Our target is a band gap of 3.85 eV for GaInO3 (P6_3/mmc), within 0.02 eV. We vary the pressure and calculate each setting with GLLB-SC in GPAW. The calculations start from crystal structures that PBEsol has already relaxed. The answer has to come from a fixed set of settings, because runs are possible only at 0, 3, 6 and 9 GPa.

A first calculation at 0 GPa gives 3.56 eV. Our first choice is the setting at one end of the range, and the result is too low. Only one side is left to search. We continue with 6 GPa, which gives 3.85 eV. This result meets the target within the tolerance, and the search ends.